### CoSe (NiAs type): setting the mean nearest-neighbour distance by pressure

At which pressure does the mean nearest-neighbour distance of CoSe (NiAs type) reach 2.437 Å, within 0.002 Å? We answer this with PET-OMat-S calculations in UPET. Runs are restricted to 0, 1.5, 3 and 6 GPa, and no other settings can be requested.

A first run at 6 GPa yields 2.417 Å. The current result is too low, and pressure usually brings the atoms closer together. The search therefore moves to 1.5 GPa and obtains 2.449 Å.

A linear estimate from the last two points puts the target near 3.2 GPa. We run at 3 GPa, the closest setting, and get 2.438 Å. This meets the target of 2.437 Å within tolerance, and the search ends after three runs in total.